Let us ask at what strain along [001] under uniaxial stress the band gap of RbNbO3 (Amm2) equals 2.34 eV, allowing a tolerance of 0.02 eV. The answer comes from calculations with LDA, made in FLEUR. Before these calculations were made, the structures were relaxed with PBEsol, a different method. Calculations are available only at the following settings: -2.4, -1.2, 0, +1.2 and +2.4 %.

At -2.4 %, the starting point, the result is 1.95 eV. The first run used a setting at one end of the available range, and its value came out too low. Only the settings on one side of it therefore remain, and the next is -1.2 %, which gives 2.03 eV.

Drawing a straight line through the last two results, we expect the target at about +3.5 %. The closest setting we can use is +2.4 %. It gives 2.33 eV. This lies within the tolerance of the target, so the search ends after three runs.